The band gap across crystals of space group P3m1 and the search for a target value

We have 12 crystals of space group P3m1. We want one with a band gap of 0.48 eV, give or take 0.06 eV. Each candidate is calculated in turn with PBE+D3 in Quantum ESPRESSO 7.5. Before these calculations, all structures had been relaxed with PBE. Each candidate's mean atomic mass is known in advance, as follows:

```
candidate	mean atomic mass (u)
CsLiS2	51.0
Si4SnC5	29.1
HgZnTe2	130.3
Si5SnC6	27.6
GaInAs2	83.6
GaInP2	61.6
Al2AsP	40.0
GaInSb2	107.0
GaIn5P6	69.1
Mg3ZnO4	25.3
In2SbP	95.6
GaInN2	53.1
```

Among crystals of space group P3m1, a higher mean atomic mass mostly goes with a smaller band gap. Earlier results show this. It guides which candidate to try next. Starting with Si4SnC5, we obtain 0.88 eV. Too high. The next choice is CsLiS2, whose mean atomic mass is higher, at 51.0 u. Its result is 1.03 eV. The result for CsLiS2 moved away from the target, against the rule of thumb. So the mean atomic mass is not all that counts. The search continues. We are above the target. We pick a crystal with a higher mean atomic mass. That is GaInAs2, with 83.6 u, and it gives 0.00 eV. The linear estimate from the last two results is a mean atomic mass of about 68.4 u. Among the remaining candidates, GaIn5P6 is nearest, with 69.1 u. The result is 0.35 eV. Linear estimate from the last two results: mean atomic mass about 63.7 u. Closest remaining candidate GaInP2 (61.6 u) gives 0.49 eV. The target was 0.48 eV. This crystal meets it, so the search stops here.